For AlIn2As2P (Cm), the minimum direct gap depends on the pressure. The aim is to find the setting that gives 1.5 eV within a tolerance of 0.1 eV, and MS2 calculations in GPAW are used for this. Prior to these calculations, each crystal structure was relaxed with PBE. It is assumed that runs are possible at 0, 2, 4 and 8 GPa and at no other settings.

At 4 GPa, the calculation yields 1.2 eV.

This is too low, and from a single run the direction of the next step cannot be known. A second run is therefore made at 0 GPa, giving 0.9 eV.

From a linear estimate based on the last two results, the target should be reached near 8.0 GPa. The run is therefore made at 8 GPa, the closest setting available, and 1.5 eV is obtained.

The required value, 1.5 eV, is reproduced within the tolerance, and the search is concluded.